At which biaxial strain in the (10-10) plane does the mean nearest-neighbour distance of La2Se2S (P-6m2) come to 2.900 Å, within 0.001 Å? We answer this with PBE+D4 calculations in CP2K 2026.2. At present, runs can be done only at -1.5, -1, -0.5 and 0 %.

Starting at −1 % gives 2.886 Å. The value so far is too low. Since stretching a crystal usually moves its atoms apart, the next run used −0.5 %, which gave 2.893 Å. A straight line through the last two runs reaches the target at about 0.00 %. The nearest available setting, 0 %, gives 2.901 Å. The result meets the target of 2.900 Å within tolerance, and the search is complete.